**Which of the crystals of space group P-4m2 that contain nitrogen has the wanted shear modulus?**

Which crystal has a shear modulus of 22.2 GPa, within 5.0 GPa? There are 14 crystals of space group P-4m2 that contain nitrogen to choose from. We calculate the shear modulus for one at a time, with PBEsol in VASP 6.6.1. The table lists the volume per atom for each candidate. These values come from earlier calculations.

| candidate | volume per atom (Å³) |
|---|---|
| GaAlN2 | 10.9 |
| LiAgSnN2 | 13.8 |
| In2PN | 20.0 |
| NaHfCuN2 | 15.2 |
| ScInN2 | 14.8 |
| Pt2NCl | 15.0 |
| Ga2PN | 15.4 |
| AlInB2N4 | 9.0 |
| YGaN2 | 14.4 |
| B2PN | 8.6 |
| Al2PN | 14.8 |
| Ni2NCl | 12.4 |
| ScAlGa2N4 | 11.8 |
| KYCdN2 | 21.9 |

Earlier results for crystals of space group P-4m2 that contain nitrogen show that those with a larger volume per atom mostly have a lower shear modulus. We use this to choose the next candidate. For B2PN, the first candidate, we get 214.7 GPa. The result lies above the target. So we turn to KYCdN2, which has a larger volume per atom of 21.9 Å³. Its value is 19.8 GPa. This matches the target of 22.2 GPa, so this crystal is the answer.